Task: among 11 crystals that contain zirconium, locate one whose Young's modulus lies within 6.00 GPa of 55.48 GPa. Each candidate gets its own MACE-MPA-0+D3(BJ) calculation in MACE. Earlier calculations supply the formation energy of the candidates. They appear in the following table.

```
candidate      structure  formation energy (eV/atom)
ZrSi2Ge4SnO16         Cm                     -2.2708
BaZr2PbO6           Pmm2                     -3.0497
Zr5HfN6O3             Cm                     -2.2048
Zr2Hf3S10           C2/m                     -1.6755
ZrHf4Se10          P-3m1                     -1.3732
ZrSiN2O               Cc                     -1.7975
KLaZr2O6            Pmm2                     -3.3775
Sr2ZrPdO6          Fm-3m                     -2.5400
ZrPtSe2S2             Pm                     -0.8756
ZrTeO4              Cmmm                     -2.2862
Y2ZrZnO6          P2_1/c                     -3.2491
```

The choice follows a trend from earlier results: in crystals that contain zirconium, the formation energy and Young's modulus mostly move in opposite directions, so a higher formation energy points to a lower Young's modulus.

First candidate: ZrSiN2O. Its Young's modulus comes out at 101.88 GPa. Since the value is too high, we try Zr2Hf3S10, which has a higher formation energy (-1.6755 eV/atom). Result: 64.28 GPa. We need a lower value and turn to ZrHf4Se10, with a higher formation energy of -1.3732 eV/atom. It returns 59.58 GPa. That matches 55.48 GPa, and the search ends with this crystal after three runs.